For TaWMo2Si4Ge4 (Imm2), we are looking for the pressure that gives a volume per atom of 14.252 Å³ within 0.070 Å³. Each run is a PBE calculation in VASP. For now, the set of settings we can run is limited to 0, 5, 10 and 20 GPa.

At 0 GPa, the starting point, the result is 14.784 Å³. Our current value is too high, and pressure lowers the volume per atom. That tells us which side to search, so the next setting was 5 GPa, giving 14.398 Å³.

The last step helped but did not reach the target, so we continued to 10 GPa. The result is 14.063 Å³. No setting meets the tolerance. The neighbours 5 GPa and 10 GPa bracket the target of 14.252 Å³, with 5 GPa nearer at 14.398 Å³. Drawing a straight line between their results, we would expect 14.252 Å³ at about 7.2 GPa.